We search for the biaxial strain in the (001) plane that brings the in-plane stress of ZrHf3TiN5 (Imm2) to -4.74 GPa within 0.80 GPa, using r2SCAN in VASP 6.6.1. The setup permits calculations at -1.5, -0.75, +0.75 and +1.5 % and at no other settings.

We start at -1.5 % and obtain -8.85 GPa. The current result is too low, and more stretching needs more tensile stress. The search therefore tries +0.75 % next and obtains 4.02 GPa.

A straight line through the last two runs reaches the target at about -0.78 %. The nearest available setting is -0.75 %, which gives -4.28 GPa. That result meets the tolerance, and the search ends after three runs.